Biaxial strain in the (0001) plane and the density of WS2 (R3m)

The task is to find the biaxial strain in the (0001) plane that brings the density of WS2 (R3m) to 7.81 g/cm³. A deviation of up to 0.01 g/cm³ is accepted. We use r2SCAN+D3(BJ) in the unnamed code. Only the settings -2.25, -1.5, -0.75 and 0 % are available for runs.

We start at 0 %. The result is 7.64 g/cm³. The current result is too low. Because stretching a crystal usually lowers its density, the search turned to -0.75 %, which gave 7.73 g/cm³. The last two runs define a straight line. It meets the target near -1.42 %. The nearest setting we can use is -1.5 %, which gives 7.82 g/cm³. This is close enough to the target of 7.81 g/cm³. The search stops here.